For Ge (I4_1/amd), we search for the pressure that brings the density to 6.60 g/cm³, allowing a deviation of 0.01 g/cm³. All runs use PBEsol in the unnamed plane-wave code. Only the following settings are available for runs: -2, -1, 0, 0.3, 0.7, 1.5, 3, 5, 7.5 and 10 GPa.

The run at 0 GPa comes first and gives 6.57 g/cm³. Because pressure raises the density, a result that is too low points toward 1.5 GPa. Running at 1.5 GPa, we obtain 6.70 g/cm³. A straight line through the last two runs reaches the target at about 0.35 GPa. The nearest available setting is 0.3 GPa, which gives 6.60 g/cm³. Since this is within the tolerance, the search is finished after three runs.

The following table gathers each run mentioned above, arranged in the order in which it was made.

| pressure (GPa) | density (g/cm³) |
|---|---|
| 0 | 6.57 |
| 1.5 | 6.70 |
| 0.3 | 6.60 |